# Matching a wanted Young's modulus within crystals of space group P3m1

Among 13 crystals of space group P3m1, one with a Young's modulus of 403.9 GPa (tolerance 10.0 GPa) is sought. Each candidate is calculated separately, LDA in GPAW. The candidates and their mean nearest-neighbour distances, as found in earlier calculations, are as follows.

| candidate | mean nearest-neighbour distance (Å) |
|---|---|
| Si5Sn | 2.37 |
| MgZnSe2 | 2.44 |
| ZrPI | 2.66 |
| Ga2TeSe | 2.48 |
| Mg3TeS2 | 2.47 |
| MgHgS2 | 2.45 |
| AlIn2SbAs2 | 2.58 |
| B2PN | 1.68 |
| Al6SbAs5 | 2.45 |
| Al2SbAs | 2.50 |
| GaAlP2 | 2.35 |
| ScAlGaN3 | 2.09 |
| ScAlInN3 | 2.15 |

The choice of candidates follows a trend seen earlier for crystals of space group P3m1. Those with a larger mean nearest-neighbour distance mostly have a lower Young's modulus. Starting with ScAlInN3: 341.2 GPa. To bring the value up, ScAlGaN3 is chosen for its smaller mean nearest-neighbour distance (2.09 Å). Result: 410.1 GPa. That is within the tolerance around the target of 403.9 GPa, so this crystal is the answer. The search took two runs.